Calculations with PET-OMat-S+D3(BJ) in UPET 0.3.1 were made to find at which biaxial strain in the (0001) plane the maximum zone-centre phonon frequency without LO shift of WS2 (P6_3/mmc) would come to 431.77 cm⁻¹, with a tolerance of 0.70 cm⁻¹. Only the settings 0, +1.2, +2.4 and +3.6 % were open to calculation.

The first run, at 0 %, gave 435.93 cm⁻¹.

The first run used the extreme setting at one end of the available range, and its value was already too high. Only settings on one side of it could therefore bring the value down, and the next run used +1.2 %, which gave 431.58 cm⁻¹.

This result met the target of 431.77 cm⁻¹ within the tolerance, which ended the search after two runs.

Between the runs, a value of exactly 431.77 cm⁻¹ was estimated to lie at about +1.15 %.